Among 11 crystals of space group Imm2 that contain tellurium, I looked for a band gap of 0.61 eV to within 0.07 eV, calculating one candidate at a time with mBJ in VASP. I used crystal structures that had already been relaxed with PBEsol.

The mean atomic mass is already known for all candidates, as listed here:

| candidate | mean atomic mass (u) |
|---|---|
| Mg2Zn3Te5 | 88 |
| Zn5TeSe3S | 72 |
| CdHg2Te3 | 149 |
| Cd2HgTe2Se | 127 |
| MgCd2Te3 | 105 |
| Zn2HgTe2Se | 111 |
| GeSb2Te2Se2 | 104 |
| Pb5Te2Se2S | 148 |
| Mg2Hg3Te5 | 129 |
| MgHg2Te2S | 119 |
| ZnCd2Te3 | 112 |

Earlier results offer a useful hint for crystals of space group Imm2 that contain tellurium. Those with a higher mean atomic mass mostly have a smaller band gap, so I chose with that in mind. I began with MgCd2Te3 and got 2.30 eV. The value is too high, so the next candidate has a higher mean atomic mass: Pb5Te2Se2S, at 148 u, giving 0.74 eV. Since the value is too high, I chose CdHg2Te3, with a mean atomic mass of 149 u, which is higher. The result is 0.56 eV. That value is what I was looking for, so the search ends with this crystal.